**The volume per atom at which CuI (rock salt) reaches a set pressure**

This section looks for the volume per atom that gives CuI (rock salt) a pressure of 2.6 GPa, within 0.3 GPa. All runs use PBE in VASP. Calculations are available only at 22.038, 22.507, 22.977, 23.298, 24.384 and 24.852 Å³.

The search starts at 22.038 Å³. The result is 3.8 GPa. A result that is too high calls for a change of setting. The change is chosen because a smaller volume means a higher pressure. 22.977 Å³ is taken next. It yields 1.4 GPa. A linear estimate from the last two runs puts the target near 22.51 Å³. The closest setting that can be used is 22.507 Å³. The run there gives 2.5 GPa. The tolerance is met. The search took three runs in total.